Our question concerns PrO2 (fluorite): which pressure yields a volume per atom of 12.555 Å³ within 0.020 Å³? We proceed by running PBEsol calculations in VASP. Since calculations could be done at 0, 2, 4, 6 and 8 GPa only, the question must be answered among these values.

Starting at 0 GPa, we find 12.808 Å³. The value so far is too high. Since pressure lowers the volume per atom, the next setting to try is 2 GPa, which gives 12.675 Å³.

A linear estimate based on the last two results gives about 3.8 GPa. The closest setting available is 4 GPa, and there the result is 12.548 Å³. Since this is within the tolerance of the target value, the search is complete after three runs.